**TaWC2 (P4/mmm) and biaxial strain in the (001) plane: a step-by-step search for a wanted volume per atom**

Our question is at what biaxial strain in the (001) plane the volume per atom of TaWC2 (P4/mmm) reaches 11.12 Å³, allowing a tolerance of 0.03 Å³. To answer it, we run calculations with SevenNet-l3i5 in SevenNet 0.13.0. Only -1.2, 0, +1.2 and +2.4 % are available as settings for the runs, and any answer must be chosen from among them.

To get started, we calculate at 0 % and obtain 10.93 Å³.
With a value that is too low, we can use what physics tells us to pick the next setting. In this case stretching a crystal usually gives it more volume, which points toward +2.4 %, and that setting gives 11.28 Å³.
A straight line through the last two runs reaches the target at about +1.3 %. The nearest setting available is +1.2 %, and it gives 11.10 Å³.
That result is close enough to the target, 11.12 Å³, and the search ends after three runs.